Search over pressure for Bi2Sb2Te3Se3 (Cm). Target volume per atom: 28.923 Å³ within 0.100 Å³. Each run is a PBE+D3(BJ) calculation in the unnamed plane-wave code. The choice is limited to 0, 1.5, 3 and 4.5 GPa. Runs at other settings are not possible.

The first run is at 0 GPa. It gives 29.875 Å³.

Current value: too high. Since pressure lowers the volume per atom, the search moves toward 3 GPa. The run at 3 GPa gives 28.066 Å³.

Drawing a straight line through the two latest runs points to about 1.6 GPa. So the next run is at 1.5 GPa, which gives 28.858 Å³.

This is within the tolerance. The search ends here.